Search over share of Ga replaced by In for AlGa3S6 (R3). Target mean nearest-neighbour distance: 2.417 Å within 0.004 Å. Each run is a PBEsol calculation in VASP. Calculations can be done for 0, 33.3, 66.7 and 100 % and for no other settings.

First setting 33.3 %. The value comes out as 2.399 Å.

Below target. With one point the trend is unknown, so 66.7 % is tried next. Result: 2.418 Å.

This lies within the tolerance. The search ends.